We have 15 crystals of three elements. We want one with an effective hole mass of 0.208 mₑ, give or take 0.050 mₑ. Each candidate is calculated separately with RPBE in VASP.

For each candidate, the band gap has been calculated before. These values are collected below.

```
candidate	band gap (eV)
Sc5InN6 (P2/m)	0.61
B2SbAs (R3m)	0.77
ScTaO4 (P-4m2)	2.63
YTlS2 (R-3m)	1.64
Zn2TeSe (P3m1)	0.49
Al3As2P (I-4m2)	1.61
Al4As3P (Pm)	1.71
B2PN (P-4m2)	0.52
LuTaO4 (P-4m2)	2.52
Sr2ZrO4 (I4/mmm)	3.20
Al4AsP3 (P-43m)	1.42
Al5InP6 (P31m)	1.96
Al5InN6 (P31m)	2.86
LiNbO3 (R3c)	3.38
SrHfO3 (P4/mbm)	3.73
```

Earlier work on crystals of three elements gives us a hint. If the band gap is larger, the effective hole mass is mostly larger as well. We follow this hint when choosing.

1. First we calculate B2PN. The result is 0.289 mₑ.
2. The target is lower than this. We move to a crystal with a smaller band gap. That is Zn2TeSe, at 0.49 eV. The result is 0.207 mₑ.

That is a match. The crystal meets the target of 0.208 mₑ, and the search ends after two runs.